Here we search for the share of V replaced by Mo that gives VCoSi (half-Heusler) a mean nearest-neighbour distance of 2.354 Å, to within 0.003 Å. The calculations are done with PBE, using Quantum ESPRESSO 7.5. Only the following settings are open to us for calculations: 0, 25, 50, 75 and 100 %. Any answer must come from one of these.

To start, we run the calculation at 50 %. It gives 2.370 Å. The value is above the target. With only one result, we do not yet know which direction lowers it, so we try 75 % next and get 2.385 Å. If we draw a straight line through the last two results, it meets the target at roughly 23 %. We take the closest available setting, 25 %, and get 2.356 Å. That result lies within the tolerance, and we can stop here. The search took three runs.